This entry searches 10 sheets that contain bismuth for an ionisation energy of 5.907 eV within 0.080 eV. Each candidate is calculated in turn with r2SCAN+rVV10 in VASP 6.6.1. All crystal structures are those relaxed with PBE+D3(BJ) before the present runs.

Known band gap of the candidates, from earlier calculations:

| candidate | form | band gap (eV) |
|---|---|---|
| Bi3SbTe6 | single layer | 1.193 |
| BiSbI6 | 3 layers | 2.422 |
| BiSb3Te6 | single layer | 1.004 |
| Bi2Sb2Te5Se | 2 layers | 0.524 |
| LiBiCl4 | single layer | 3.300 |
| BiSb3Te2Se4 | 2 layers | 0.681 |
| BiSbBr6 | 3 layers | 2.699 |
| Bi2Te2S | 3 layers | 0.596 |
| MnBi2Te4 | 2 layers | 0.756 |
| Bi4Te4SeS | single layer | 1.200 |

Within sheets that contain bismuth, earlier data link a larger band gap with a higher ionisation energy in most cases. This guides the choice, and the rule is not applied beyond sheets that contain bismuth.

1. First candidate: BiSb3Te2Se4, giving 5.360 eV.
2. Too low: the search moves to a larger band gap, choosing Bi4Te4SeS (1.200 eV). The result is 5.629 eV.
3. The result falls short of the target. Next is BiSbI6, whose band gap is larger at 2.422 eV, and it gives 6.327 eV.

The search did not find the wanted crystal. Its band gap should fall between 1.200 eV and 2.422 eV, going by the rule followed and the results from three runs. No candidate left untried lies in that interval. The closest result was for Bi4Te4SeS, with 5.629 eV.